Calculations with PBE in the unnamed code are used to locate the thickness of a film with (11-20) faces at which the ionisation energy of ZnBe3Te2S2 (R3m) reaches 5.621 eV to within 0.030 eV. Runs are limited to 3.8, 5.8, 7.7 and 9.6 Å, and no intermediate settings are available.

The first run, at 3.8 Å, gives 5.983 eV. At the extreme setting used first, the value was too high. Settings on one side are therefore the only ones left, and 7.7 Å was tried next. It gave 5.515 eV. With the target between the values at 3.8 Å and 7.7 Å, the next setting is 5.8 Å, lying between them. The result is 5.631 eV. This lies within the tolerance, and the search is complete after three runs in total.

All runs mentioned in this section appear in the table that follows, arranged in the order of their execution.

```
thickness (Å)	ionisation energy (eV)
3.8	5.983
7.7	5.515
5.8	5.631
```